Runs with PET-MAD-S 1.6+D3(BJ) in UPET are used to pin down the biaxial strain in its plane at which the film height of GaIn3Se4 (single layer) equals 5.386 Å, to within 0.008 Å. Only 0, +1, +2 and +4 % are on offer as run settings.

We begin at +2 %, which gives 5.303 Å. That is too low, and one run does not show which way to go, so a second run is made at +1 %. It gives 5.344 Å. The last two runs, joined by a straight line, point to roughly 0.0 %. Running at 0 %, the nearest available, gives 5.383 Å. This meets the target of 5.386 Å to within the tolerance, and the search ends.

All runs so far, in the order they were made:

| strain (%) | height (Å) |
|---|---|
| 2 | 5.303 |
| 1 | 5.344 |
| 0 | 5.383 |